Computational screening of crystals of space group Cm that contain selenium by formation energy

One at a time, 13 crystals of space group Cm that contain selenium are calculated with PBE+D3(BJ) in GPAW 26.7.0 until one gives a formation energy of -0.480 eV/atom within 0.030 eV/atom. The table below lists the volume per atom of each candidate, known from earlier calculations.

| candidate | volume per atom (Å³) |
|---|---|
| MoTeSe | 21.862 |
| ZrSn3Se7S | 24.976 |
| Ga5InSe6 | 25.333 |
| GaIn2Se3 | 27.516 |
| Pt2SnSe5S | 21.260 |
| BiSb5Te6Se3 | 29.878 |
| HfSnSeS3 | 23.083 |
| GaInTeSe | 29.444 |
| Sc2Bi2Te3Se3 | 28.360 |
| TiMo3Se2S6 | 17.689 |
| Bi3SbTe3SeS2 | 29.631 |
| Ta2Nb2Se7S | 21.056 |
| GaSbTeSe2 | 25.325 |

Within crystals of space group Cm that contain selenium, previous results link a larger volume per atom mostly to a higher formation energy. The next candidate is chosen with this in mind.

We begin with Ga5InSe6, obtaining -0.546 eV/atom. A larger volume per atom is needed, and GaIn2Se3 (27.516 Å³) is calculated next, returning -0.499 eV/atom. This crystal is the one sought, and the search ends after two runs.